Which of the crystals that contain tungsten reaches a given density of states near the Fermi level

Among 10 crystals that contain tungsten, the search looks for one with a density of states near the Fermi level of 0.276 states/eV per atom (within 0.030 states/eV per atom). Each candidate is calculated separately with revTPSS in VASP. The crystal structures had been relaxed with r2SCAN before these calculations were made.

For every candidate, the mean atomic mass is already known. It is given in the following table.

```
candidate  structure  mean atomic mass (u)
TaW2N3            Cm                  98.4
K2ZrWO6       P4/mmm                  44.9
NbWMoSi6        Fmm2                  60.1
W2B           I4/mcm                 126.2
TiWSiGe         Pmm2                  83.1
Pt2WMo            Pm                 167.5
NbWSiGe         Pmm2                  94.4
W2GeSn3           Cm                 132.7
NbWSi2          R-3m                  83.2
WMoSi3Ge        P4mm                  72.8
```

Earlier results for crystals that contain tungsten show that those with a higher mean atomic mass mostly have a higher density of states near the Fermi level. This guides the choice of candidates. TiWSiGe is calculated first, with a result of 0.417 states/eV per atom. That is above the target. The next candidate therefore has a lower mean atomic mass: NbWMoSi6, at 60.1 u, which gives 0.283 states/eV per atom. This crystal meets the target of 0.276 states/eV per atom, which ends the search.